Calculations with r2SCAN+D3(BJ), run in the unnamed plane-wave code, were used to find the biaxial strain in the (0001) plane that brings the density of TaS2 (R3m) to 6.88 g/cm³, allowing a deviation of 0.02 g/cm³. Calculations for this entry are available only at -2, -1, 0, +1 and +2 %.

A first calculation at 0 % returns 6.99 g/cm³. So far the result is too high. It is known that stretching a crystal usually lowers its density, so +1 % is the natural next step, and it gives 6.87 g/cm³. This meets the target of 6.88 g/cm³ within the tolerance, and the search is complete.